A wanted lattice parameter a among crystals of space group P-43m that contain nitrogen: search notes

I go through 10 crystals of space group P-43m that contain nitrogen one by one, calculating the lattice parameter a with HSE06 in the unnamed plane-wave code, until one is within 0.040 Å of 4.561 Å.

Known mean atomic mass of each candidate:

```json
[
  {"candidate": "B4As3N", "mean atomic mass (u)": 35.25},
  {"candidate": "B4AsN3", "mean atomic mass (u)": 20.02},
  {"candidate": "AlIn3N4", "mean atomic mass (u)": 53.43},
  {"candidate": "Sc3AlN4", "mean atomic mass (u)": 27.23},
  {"candidate": "ScB3N4", "mean atomic mass (u)": 16.68},
  {"candidate": "ScAl3N4", "mean atomic mass (u)": 22.74},
  {"candidate": "In3BN4", "mean atomic mass (u)": 51.41},
  {"candidate": "GaIn3N4", "mean atomic mass (u)": 58.78},
  {"candidate": "ScIn3N4", "mean atomic mass (u)": 55.68},
  {"candidate": "ZnGa3N4", "mean atomic mass (u)": 41.32}
]
```

My choice follows earlier results for crystals of space group P-43m that contain nitrogen, in which a higher mean atomic mass mostly came with a larger lattice parameter a. For Sc3AlN4, the first candidate, the lattice parameter a is 4.742 Å. Since the value is too high, I pick B4AsN3, whose mean atomic mass is lower at 20.02 u. Result: 3.936 Å. Taking the last two results as a straight line, the target lies at a mean atomic mass near 25.61 u, so I calculate ScAl3N4 (22.74 u) next: 4.495 Å. No match found. I made three runs in total. The data so far and the search rule suggest the crystal should have a mean atomic mass from 22.74 u to 27.23 u, but every candidate left untried falls outside that range. The closest was ScAl3N4 (4.495 Å).